**Selecting from films with (110) faces by electron affinity**

We now ask which of 11 films with (110) faces has an electron affinity of 4.255 eV, within 0.100 eV, calculating the electron affinity for one candidate at a time with PBEsol in GPAW 26.7.0. The crystal structures used here had been relaxed beforehand with r2SCAN. The following table summarises the band gap for all candidates, as obtained in earlier calculations.

```
candidate,crystal structure,film,band gap (eV)
CaC2(110),I4/mmm,13.5 Å,1.38
ZrSeS(110),Imma,10.7 Å,0.55
Li3ICl2(110),I4/mmm,5.5 Å,5.42
SnSiO4(110),C222_1,5.1 Å,2.73
AlN(110),zinc blende,7.8 Å,2.35
BeSiAs2(110),I-42d,7.5 Å,0.56
NaI(110),rock salt,11.3 Å,3.09
Pb2SeS(110),P4/mmm,6.0 Å,1.48
LiInO2(110),I4_1/amd,4.6 Å,1.02
NaLuSeS(110),I4_1md,11.9 Å,2.08
GaAs(110),zinc blende,10.2 Å,0.79
```

Our choice is guided by earlier results for films with (110) faces, in which a larger band gap mostly went along with a smaller electron affinity.

1. We start with LiInO2(110), whose electron affinity comes out as 3.933 eV.
2. As the last result is too low, we pick BeSiAs2(110), whose band gap of 0.56 eV is smaller, and find 4.616 eV.
3. A linear estimate from the last two results places the target near a band gap of 0.80 eV. Among those left, GaAs(110) comes closest with 0.79 eV, and the calculation gives 4.111 eV.

So the search comes to an end without finding the crystal. If the guiding rule holds, its band gap ought to lie between 0.56 eV and 0.79 eV, and the results gathered so far agree with that, but no candidate we have not yet tried has a band gap in this range. The closest value we obtained was 4.111 eV, for GaAs(110).